Determination of the biaxial strain in the (001) plane at which AlGaIn2As3P (Cm) attains a target band gap

For AlGaIn2As3P (Cm), the biaxial strain in the (001) plane giving a band gap of 1.81 eV, with a tolerance of 0.01 eV, was searched for. The calculations were carried out at the PBE0@PBE level using GPAW. Prior to these calculations, the structures were relaxed with PBEsol. For this search, computations are limited to the settings -1.2, 0, +1.2 and +2.4 %.

Initially, 0 % was used, and 1.87 eV was obtained. With the value above the target and only one run available, a second point was required. At +2.4 %, 1.62 eV was obtained.

Since the target is bracketed by the runs at 0 % and +2.4 %, +1.2 % was chosen as an intermediate setting. It yielded 1.81 eV. This lies within the tolerance, and the search is ended.